# Search over the strain along [100] under uniaxial stress for a target uniaxial stress of CrNiO4 (Cmcm)

Using PBEsol in VASP 6.6.1, we searched for the strain along [100] under uniaxial stress at which the uniaxial stress of CrNiO4 (Cmcm) came to -1.9 GPa, within 0.2 GPa. Calculations could be done only for the settings -1, -0.5, +0.5 and +1 %, and no values between or beyond these were available.

A first run was made at +1 %. It gave 1.8 GPa. At this point the value was too high. From physics, more stretching needs more tensile stress. Following this, -0.5 % was run next and gave -0.9 GPa.

The last two runs, joined by a straight line, pointed to about -1.06 %. Since the nearest available setting was -1 %, the run was made there. It gave -1.8 GPa. This was within the tolerance of the target, so the search ended.

Every calculation mentioned so far is shown in the table below, listed in the order in which it was run.

```
strain (%),uniaxial stress (GPa)
1,1.8
-0.5,-0.9
-1,-1.8
```